### Locating a desired Young's modulus among crystals of space group Cmmm

Using MACE-MPA-0 in MACE 0.3.16, the Young's modulus was computed candidate by candidate to find, among 9 crystals of space group Cmmm, one at 76.41 GPa within 10.00 GPa. Values of the volume per atom from earlier calculations were available for all candidates and are given below.

| candidate | volume per atom (Å³) |
|---|---|
| Co2IrRuSi8 | 14.1 |
| TaNbO4 | 12.1 |
| CsKFe4As4 | 21.0 |
| HfSi2SnO8 | 10.2 |
| ErNbO4 | 13.5 |
| Ni2PdPt | 13.3 |
| ZnFe2B2 | 9.1 |
| ZrSi3O8 | 9.2 |
| MnGe3Te4 | 26.6 |

Among crystals of space group Cmmm, a larger volume per atom had mostly gone with a lower Young's modulus in earlier results, and this was used to select the next candidate.

We began with ErNbO4, which gave 200.01 GPa.

Since the value exceeded the target, the next candidate was chosen with a larger volume per atom. The calculation for CsKFe4As4 (21.0 Å³) yielded 71.02 GPa.

The result met the target of 76.41 GPa within the tolerance, and this crystal was taken as the one sought.